Sought is a crystal among 15 crystals of three elements whose minimum direct gap lies within 0.09 eV of 1.58 eV. Calculations use AM05 in VASP 6.6.1, one candidate after another. Given data: the volume per atom of every candidate, taken from earlier calculations.

| candidate | structure | volume per atom (Å³) |
|---|---|---|
| AlCuS2 | I-42d | 18.166 |
| LiAgF2 | P6_3/mmc | 10.953 |
| HfNiSi | half-Heusler | 15.544 |
| TaAgO3 | cubic perovskite | 12.381 |
| GeSnO4 | I-4m2 | 12.296 |
| YNbO4 | P-4m2 | 11.300 |
| CsGeI3 | cubic perovskite | 41.826 |
| SnSiO4 | Pnc2 | 9.810 |
| YPtSb | half-Heusler | 23.146 |
| Ta2MoO8 | Cmm2 | 13.812 |
| Pb3Te2S | I4/mmm | 31.207 |
| AlGaO3 | R3c | 9.114 |
| SnPbO3 | cubic perovskite | 13.506 |
| Rb2NiTe2 | Immm | 33.629 |
| CdSiAs2 | I-42d | 23.861 |

To choose the next candidate, use the trend seen earlier for crystals of three elements: those with a larger volume per atom mostly have a smaller minimum direct gap.

Starting with HfNiSi, the result is 1.08 eV. To bring the value up, LiAgF2 is taken next, since its volume per atom is smaller (10.953 Å³). The result is 2.04 eV. By a linear estimate from the last two results, the target lies at a volume per atom near 13.153 Å³. Closest among the rest is SnPbO3, at 13.506 Å³, which gives 2.55 eV. The result for SnPbO3 moved away from the target, against the rule of thumb, so volume per atom is not all that counts. The search continues. Since the value is too high, the search moves to a larger volume per atom. The choice is Ta2MoO8 (13.812 Å³), which gives 1.61 eV. This is the crystal that was looked for, so the search ends here.